Searching crystals with the fcc structure for a wanted Fermi velocity

This entry follows a search through 9 crystals with the fcc structure for a Fermi velocity of 7.71 ×10⁵ m/s, within 0.40 ×10⁵ m/s. Each candidate is calculated in turn with LDA, using GPAW 26.7.0. Earlier calculations give the mean nearest-neighbour distance of each candidate, listed below.

| candidate | mean nearest-neighbour distance (Å) |
|---|---|
| Ru | 2.64 |
| Rh | 2.66 |
| Fe | 2.39 |
| Mn | 2.43 |
| Sb | 3.30 |
| Sn | 3.31 |
| Nb | 2.92 |
| Ag | 2.83 |
| Pb | 3.44 |

The choice is guided by earlier results for crystals with the fcc structure, where the Fermi velocity is mostly higher when the mean nearest-neighbour distance is larger.

Starting with Pb, we get 14.49 ×10⁵ m/s. Since that is too high, we pick Nb, whose mean nearest-neighbour distance is smaller at 2.92 Å. Its result is 5.25 ×10⁵ m/s. The result is below the target, so the next candidate should have a larger mean nearest-neighbour distance. Sb, with 3.30 Å, comes out at 14.09 ×10⁵ m/s. After three runs, the search ends without a match. Going by the results so far and the rule behind the search, the crystal we want should have a mean nearest-neighbour distance between 2.92 Å and 3.30 Å, but none of the untried candidates falls in that range. The nearest result was Nb's, at 5.25 ×10⁵ m/s.